**Locating a wanted maximum zone-centre phonon frequency without LO shift among crystals that contain cadmium**

One candidate at a time, calculations with MACE-MPA-0 in MACE 0.3.16 determine the maximum zone-centre phonon frequency without LO shift until one of 13 crystals that contain cadmium gives 243.71 cm⁻¹ within 20.00 cm⁻¹.

The following table gives the bulk modulus of each candidate from earlier calculations.

```
candidate           bulk modulus (GPa)
MgZnCdSe3 (P3m1)                 63.67
Zn2Cd2SO3 (P4/mmm)               99.70
GaIn3Cd2O8 (R-3m)               131.25
Zn2Cd2TeS3 (P3m1)                46.46
Zn4CdS5 (I-4m2)                  66.38
Mg3Cd5SeS7 (P3m1)                50.37
ZnCdSi2O6 (R3)                  105.07
Cd4Te2SeS (P3m1)                 37.79
Ce2CdPt2Pb (Cm)                  63.59
CdTe (wurtzite)                  33.10
SrCd2SbP (P3m1)                  41.75
Mg2CdAu (Heusler)                57.87
MgZn4CdO6 (P2/m)                157.10
```

In earlier results for crystals that contain cadmium, the maximum zone-centre phonon frequency without LO shift is mostly higher when the bulk modulus is higher. The candidates are chosen with this in mind.

A calculation for CdTe, the first candidate, gives a maximum zone-centre phonon frequency without LO shift of 131.25 cm⁻¹. Since the value lies below the target, the search picks Mg2CdAu, whose bulk modulus of 57.87 GPa is higher. It gives 215.96 cm⁻¹. A straight line through the last two results puts the target at a bulk modulus of about 65.98 GPa. Among the remaining candidates, Zn4CdS5 comes nearest (66.38 GPa) and gives 307.97 cm⁻¹. A linear estimate from the last two results places the target near a bulk modulus of 60.44 GPa. The closest candidate left is Ce2CdPt2Pb, at 63.59 GPa, which yields 128.03 cm⁻¹. The value is too low, so MgZnCdSe3, with a higher bulk modulus of 63.67 GPa, comes next and gives 256.49 cm⁻¹. The search ends here, after five runs, with this crystal as the answer.